### The strain along [0001] under uniaxial stress at which Fe2SbTe (P-6m2) reaches a target density

This section records a search for the strain along [0001] under uniaxial stress that brings the density of Fe2SbTe (P-6m2) to 8.906 g/cm³, with a tolerance of 0.005 g/cm³. All runs use PBEsol in VASP 6.6.1. Calculations are available only at the following settings: -1.6, -0.8, 0, +0.8 and +1.6 %.

The first setting tried is -1.6 %, and the value there is 8.961 g/cm³. The next run uses -0.8 % and gives 8.933 g/cm³. This choice follows from the value so far being too high, since stretching a crystal usually lowers its density. A linear estimate based on the last two runs gives about -0.03 %. Taking the nearest available setting, 0 %, the result is 8.907 g/cm³. The result agrees with the target of 8.906 g/cm³ within the tolerance, so the search stops here.